### Target lattice parameter b of LiTa2AgO6 (Cmmm): scan over pressure

The aim was to find the pressure at which the lattice parameter b of LiTa2AgO6 (Cmmm) reached 7.76 Å, within 0.01 Å. This was answered with PBE calculations in VASP. Only the settings 0, 2, 4 and 6 GPa were available for the runs.

The run at 0 GPa came first and gave 7.83 Å. The next setting, 2 GPa, was chosen on the side indicated by the fact that pressure usually shortens the lattice parameters, as the value so far was too high. It gave 7.79 Å.

From the last two runs, a linear estimate pointed to about 3.5 GPa. At 4 GPa, the nearest setting available, the result was 7.76 Å. This was within the tolerance, and the search ended after three runs.